Using PET-OMAD-S+D3(BJ) in UPET, I calculate the lattice thermal conductivity at 300 K of 9 crystals that contain aluminium one by one until one comes to 11.11 W/(m K), within 2.00 W/(m K).

The following table gives the known mean atomic mass of every candidate.

| candidate | structure | mean atomic mass (u) |
|---|---|---|
| AlGaIn4P6 | P3m1 | 61.8 |
| AlGaInSb3 | Imm2 | 96.1 |
| Al5GaAs6 | P-4m2 | 54.5 |
| HgAl2Se4 | I-4 | 81.5 |
| Ga3AlAs4 | R3m | 67.0 |
| Al2BP3 | Imm2 | 26.3 |
| AlGaIn4As6 | P3m1 | 83.8 |
| Al2GaSb2As | I-4m2 | 73.7 |
| AlGaIn4N6 | P3m1 | 53.3 |

I choose the candidates using a trend from earlier results: among crystals that contain aluminium, the lattice thermal conductivity at 300 K is mostly lower where the mean atomic mass is higher.

For AlGaIn4N6, the first candidate, I get a lattice thermal conductivity at 300 K of 50.66 W/(m K).

Too high. The next candidate should have a higher mean atomic mass, so I pick AlGaInSb3 (96.1 u), which gives 9.73 W/(m K).

So this crystal is the one I wanted, and I stop here.